Which biaxial strain in the (100) plane brings BaTiO3 (P4mm) to the target density?

We want the biaxial strain in the (100) plane that brings the density of BaTiO3 (P4mm) to 6.044 g/cm³, allowing 0.008 g/cm³ either way. Calculations with r2SCAN in the unnamed plane-wave code settle this. The settings we can compute are limited to -1, -0.5, 0, +0.5 and +1 %.

At 0 %, the first run gives 5.969 g/cm³. With the value too low at this point, the physics helps: stretching a crystal usually lowers its density. Following that, the next setting is -0.5 %, which gave 6.005 g/cm³.

The linear estimate from the last two runs is about -1.04 %. The nearest setting we can use is -1 %, and it gives 6.045 g/cm³. This meets the target of 6.044 g/cm³ within the tolerance, so no further runs are needed.